Searching films with (10-10) faces for a target ionisation energy

The question here is which of 11 films with (10-10) faces has an ionisation energy of 4.680 eV, within 0.080 eV. The ionisation energy is calculated with PBEsol in Quantum ESPRESSO 7.5, one candidate at a time.

Earlier calculations give the band gap for every candidate, as shown in the following table.

| candidate | crystal structure | film | band gap (eV) |
|---|---|---|---|
| K2Ge2Pb2O7(10-10) | P-3 | 10.0 Å | 2.478 |
| ScAuO2(10-10) | P6_3/mmc | 8.4 Å | 1.905 |
| BaNaP(10-10) | P-62m | 20.4 Å | 0.580 |
| Sc2GaN3(10-10) | P-3m1 | 5.4 Å | 1.972 |
| CuI(10-10) | wurtzite | 7.3 Å | 1.578 |
| RhAgO2(10-10) | P6_3/mmc | 5.3 Å | 0.201 |
| CdPbS2(10-10) | R-3m | 3.5 Å | 0.622 |
| NaS(10-10) | P-62m | 17.5 Å | 0.214 |
| Ti2InN3(10-10) | P-3m1 | 5.3 Å | 0.871 |
| Si(10-10) | P6_3/mmc | 9.9 Å, H-capped | 0.698 |
| Cd3Se2S(10-10) | – | 11 Å, S at the surface | 1.204 |

Earlier results for films with (10-10) faces show that those with a larger band gap mostly have a higher ionisation energy. This guides the choice of the next candidate.

We start with Sc2GaN3(10-10). Its ionisation energy is 5.249 eV.

The value is too high, which points to a smaller band gap. The next choice, CuI(10-10) at 1.578 eV, yields 4.655 eV.

This crystal meets the target of 4.680 eV, and the search stops after two runs.